**Screening crystals that contain cadmium by lattice thermal conductivity at 300 K**

The task is to find which of 10 crystals that contain cadmium comes to a lattice thermal conductivity at 300 K of 4.68 W/(m K), allowing 0.30 W/(m K). The candidates are calculated with PBEsol in VASP, one at a time.

From previous calculations, the transverse speed of sound is known for all of the candidates. These values are collected in the table.

```
candidate   structure  transverse speed of sound (km/s)
Cd2TeSe         P-4m2                              1.59
ZnCd2S3          P3m1                              2.10
Cd5TeSeS3         R3m                              1.71
CdSiP2          I-42d                              3.17
Cd2TeSe         I-42d                              1.60
GaIn3Cd2O8       R-3m                              2.65
CdAl2O4        spinel                              3.66
In2CdS4        spinel                              2.17
MgCd2S3          Imm2                              2.11
ZnCdTe2         P-4m2                              1.76
```

Previous results for crystals that contain cadmium indicate that the lattice thermal conductivity at 300 K is mostly higher where the transverse speed of sound is higher. This relation guided the search.

The search starts with ZnCdTe2, which gives 6.47 W/(m K). The value is too high. The next choice is therefore Cd2TeSe (P-4m2), which has a lower transverse speed of sound of 1.59 km/s, and its result is 4.61 W/(m K). Since this lies within the tolerance, this crystal is the one being searched for.